This section searches 15 sheets that contain cadmium for one with an ionisation energy of 8.797 eV within 0.090 eV. Each candidate's ionisation energy is calculated in turn with PBE+D3(BJ), using VASP. Earlier calculations give the following values of mean nearest-neighbour distance for the candidates.

| candidate | form | mean nearest-neighbour distance (Å) |
|---|---|---|
| MgCd2Cl6 | 2 layers | 2.5497 |
| Sc2CdSe4 | single layer | 2.5551 |
| Cd2HgCl6 | single layer | 2.6642 |
| CdF2 | parallel, F over a deeper F | 2.2798 |
| ZnCdCl4 | single layer | 2.5150 |
| ZnCd2Cl6 | 2 layers | 2.5532 |
| CdGeBr6 | single layer | 2.5529 |
| ZnCdBr4 | 2 layers | 2.6695 |
| CdSbSe3 | single layer | 2.5811 |
| Cd3HgBr3Cl5 | single layer | 2.7005 |
| TiCdCl6 | single layer | 2.3964 |
| MgCdCl4 | 2 layers | 2.5404 |
| CdI2 | 3 layers | 3.0023 |
| CdBiClO2 | single layer | 2.2333 |
| CdGeI4 | single layer | 3.0060 |

Previous results show a tendency, within sheets that contain cadmium, for a larger mean nearest-neighbour distance to go with a lower ionisation energy. This informs the order in which candidates are examined. A first calculation, for Sc2CdSe4, returns 5.429 eV. This is too low, so a crystal with a smaller mean nearest-neighbour distance comes next: CdF2, whose mean nearest-neighbour distance is 2.2798 Å. It gives 8.830 eV. That matches the target of 8.797 eV to within tolerance, so this crystal is the one sought, found after two runs.